Among 12 crystals with the rock-salt structure, we searched for one with a lattice parameter a of 4.797 Å, within 0.060 Å, calculating one candidate at a time with the unnamed plane-wave code at the PBEsol level.

The previously known mean atomic masses of the candidates are collected in the following table.

| candidate | mean atomic mass (u) |
|---|---|
| ScBi | 127.0 |
| GeS | 52.3 |
| InAs | 94.9 |
| NaH | 12.0 |
| RbH | 43.2 |
| ZrB | 51.0 |
| GeC | 42.3 |
| NiCl | 47.1 |
| NiI | 92.8 |
| LiBr | 43.4 |
| LiCl | 21.2 |
| BeO | 12.5 |

Since earlier results for crystals with the rock-salt structure show that a higher mean atomic mass mostly goes with a larger lattice parameter a, the candidates are chosen with this in mind.

For the first candidate, ZrB, the calculation gives 4.862 Å.

Being too high, this led us to a candidate with a lower mean atomic mass, namely NiCl (47.1 u), for which the calculation gives 4.852 Å.

Since this lies within the tolerance, this crystal is the one that was looked for, and two runs were needed in all.